Finding, among crystals that contain gadolinium, a crystal that meets a required longitudinal speed of sound

The task is to find one of 11 crystals that contain gadolinium whose longitudinal speed of sound is 3.749 km/s, within 0.080 km/s. The longitudinal speed of sound is obtained from calculations with PET-OMat-S in UPET, made for a single candidate at a time. Previous calculations have already established the mean nearest-neighbour distance of the candidates, and these values are listed here.

| candidate | mean nearest-neighbour distance (Å) |
|---|---|
| GdLuTe2 (R-3m) | 3.0495 |
| GdYPt2Pb2 (R3m) | 2.9205 |
| LaGdB12 (Fm-3m) | 1.8463 |
| GdYPt2Sb2 (R3m) | 2.8632 |
| GdMgIr4 (F-43m) | 2.7965 |
| GdPt5 (P6/mmm) | 2.7608 |
| GdAgPb (P6_3/mmc) | 3.0230 |
| Gd3AlGe (Pm-3m) | 2.9319 |
| GdInN2 (R-3m) | 2.4215 |
| Li2GdIn (Heusler) | 2.9958 |
| Gd2O3 (P-4m2) | 2.3154 |

Earlier results for crystals that contain gadolinium show that those with a larger mean nearest-neighbour distance mostly have a lower longitudinal speed of sound. This guides the choice among the candidates.

The search starts with GdAgPb, and the result is 3.049 km/s. The value is below the target, and the next candidate is therefore GdMgIr4, whose mean nearest-neighbour distance of 2.7965 Å is smaller. Its result is 4.123 km/s. Taking the last two results as lying on a straight line, one expects the target near a mean nearest-neighbour distance of 2.8754 Å. We therefore calculate GdYPt2Sb2, whose mean nearest-neighbour distance of 2.8632 Å is the closest left, and obtain 4.003 km/s. This is too high, so a crystal with a larger mean nearest-neighbour distance comes next: Gd3AlGe, whose mean nearest-neighbour distance is 2.9319 Å. It gives 4.636 km/s. That Gd3AlGe moves the result away from the target runs against the rule of thumb and indicates that more than the mean nearest-neighbour distance is involved. The search continues from here. As the last result is too high, we move to Li2GdIn, whose mean nearest-neighbour distance is larger at 2.9958 Å, and obtain 3.783 km/s. This meets the target 3.749 km/s within the tolerance, and the search among the crystals concludes after five runs.